In this example we ask which of 11 crystals that contain aluminium has a formation energy of -0.293 eV/atom, within 0.030 eV/atom. The formation energy is calculated for one candidate at a time, using r2SCAN in GPAW. The following table gives the mean nearest-neighbour distance for every candidate. These values were obtained in earlier calculations.

```
candidate,structure,mean nearest-neighbour distance (Å)
AlBP2,P-4m2,2.123
Nb3Al2W3C4,P3m1,2.266
AlGa3Sb4,P3m1,2.654
Al2CuPt,P4/mmm,2.604
TaNbAl6,P4/mmm,2.713
TiNb3Al12,Im-3m,2.794
ScAlTl2F8,I4/mmm,2.045
MgAl,Fd-3m,2.904
CaAl2,P6/mmm,2.850
ZnAlGaSe4,I-4,2.415
Al2CoRu,P4/mmm,2.515
```

It helps to know a trend seen in earlier results for crystals that contain aluminium: a larger mean nearest-neighbour distance usually comes with a higher formation energy. We rely on this trend when picking candidates. Our starting candidate is ScAlTl2F8, whose formation energy is found to be -3.340 eV/atom. Since the value is too low, the next candidate should have a larger mean nearest-neighbour distance. We take CaAl2 (2.850 Å) and find -0.282 eV/atom. This meets the target: CaAl2 gives -0.282 eV/atom. The search required two runs.